Search over strain along [0001] under uniaxial stress for the band gap of MgGeN2 (R-3m)

MgGeN2 (R-3m), band gap. Want 2.33 eV, within 0.01 eV. Will scan strain along [0001] under uniaxial stress. PBEsol calculations in Quantum ESPRESSO. The available settings are -0.8, 0, +0.8 and +1.6 %. Nothing in between can be run.

Started at 0 %. Result: 2.38 eV. Too high. One run does not show which way to go. Second run at +1.6 %: 2.28 eV. A line through the last two points hits the target near +0.80 %. Closest option is +0.8 %. Got 2.33 eV. The result is within the tolerance. The search is finished after three runs.

Here are the runs in the order they were done.

| strain (%) | band gap (eV) |
|---|---|
| 0 | 2.38 |
| 1.6 | 2.28 |
| 0.8 | 2.33 |